At which strain along [0001] under uniaxial stress does HfTiCN (R3m) have a Fermi velocity of 6.718 ×10⁵ m/s, to within 0.006 ×10⁵ m/s? Calculations with r2SCAN in the unnamed code are used to answer this. Runs are possible only at the following settings: -1.5, 0, +1.5 and +3 %.

Starting at 0 %, the calculation gives 6.783 ×10⁵ m/s. As the value is above the target and the direction is not yet known, a run at −1.5 % follows. The result is 6.812 ×10⁵ m/s. From the last two runs, a straight line puts the target at about +3.4 %. Closest to that is +3 %, with a result of 6.700 ×10⁵ m/s. Since 0 % and +3 % bracket the target, +1.5 % is tried next and gives 6.722 ×10⁵ m/s. That is close enough to 6.718 ×10⁵ m/s, and the search stops after four runs. Between the runs, an interpolation puts exactly 6.718 ×10⁵ m/s at about +1.77 %.

Below, the runs described in this report are given in the order in which they were performed.

| strain (%) | mean Fermi velocity (×10⁵ m/s) |
|---|---|
| 0 | 6.783 |
| −1.5 | 6.812 |
| 3 | 6.700 |
| 1.5 | 6.722 |